**Band gap of Li2TaSbO6 (R3) as a function of pressure**

The aim here is to find the pressure at which Li2TaSbO6 (R3) has a band gap of 3.674 eV, give or take 0.020 eV. Each run uses SCAN in VASP. The geometries come from an earlier relaxation with PBE. For this, the options are 0, 3, 6, 9 and 12 GPa, with nothing outside that list.

First up is 3 GPa, giving 3.492 eV.

The result falls short of the target. To see which way to go, a second run at 9 GPa follows, giving 3.686 eV.

Close enough to 3.674 eV, so no further runs are needed.